## Finding the share of Si replaced by Sn at which Si3Ge3N8 (P-6) reaches a target volume per atom

Target: a volume per atom of 13.7 Å³ (tolerance 0.2 Å³) for Si3Ge3N8 (P-6), to be reached by adjusting the share of Si replaced by Sn. Method PBE, code unnamed. Calculations are limited to 0, 33.3, 66.7 and 100 %.

Starting at 100 % gives 14.7 Å³.

Too high at the extreme setting, so the next run moves inward. At 33.3 % the result is 12.7 Å³.

A linear estimate from the last two runs puts the target near 67 %. The next run is at 66.7 %, the closest setting available, and gives 13.6 Å³.

This matches the target within tolerance. Three runs in total.